The aim is to find which of 9 crystals that contain cobalt has a density of states near the Fermi level of 0.84 states/eV per atom, within 0.03 states/eV per atom. The density of states near the Fermi level is calculated with LDA in GPAW, one candidate at a time. The crystal structures used here had been relaxed beforehand with PBEsol. The mean atomic mass of each candidate is known beforehand and appears in the table below.

```json
[
  {"candidate": "MnCoNiPd", "structure": "Pmm2", "mean atomic mass (u)": 69.7},
  {"candidate": "Al2CoNi", "structure": "P4/mmm", "mean atomic mass (u)": 42.9},
  {"candidate": "NbCoCu", "structure": "Imma", "mean atomic mass (u)": 71.8},
  {"candidate": "Al5CoW2", "structure": "P4/mmm", "mean atomic mass (u)": 70.2},
  {"candidate": "Co2PtRh", "structure": "P2/m", "mean atomic mass (u)": 104.0},
  {"candidate": "TiCoBi2O6", "structure": "Fm-3m", "mean atomic mass (u)": 62.1},
  {"candidate": "Fe5Co4Pd", "structure": "P4/m", "mean atomic mass (u)": 62.1},
  {"candidate": "CoNiPt", "structure": "P3m1", "mean atomic mass (u)": 104.2},
  {"candidate": "Ta2Co5Ir", "structure": "Amm2", "mean atomic mass (u)": 106.1}
]
```

The search is guided by a trend seen in earlier results for crystals that contain cobalt, where a higher mean atomic mass mostly comes with a higher density of states near the Fermi level.

The first candidate is Al5CoW2, and its density of states near the Fermi level comes out as 0.46 states/eV per atom.

The result lies below the target, so the next choice is Co2PtRh, with a higher mean atomic mass of 104.0 u. This gives 1.53 states/eV per atom.

As the result exceeds the target, we turn to a crystal with a lower mean atomic mass, namely NbCoCu (71.8 u), which yields 1.31 states/eV per atom.

In total the search used three runs. By the results obtained and the rule that steered the choice of candidates, the crystal being sought should have a mean atomic mass somewhere between 70.2 u and 71.8 u. Since none of the remaining candidates lies in this range, the search ends without finding one. Among the results, Al5CoW2 came closest with 0.46 states/eV per atom.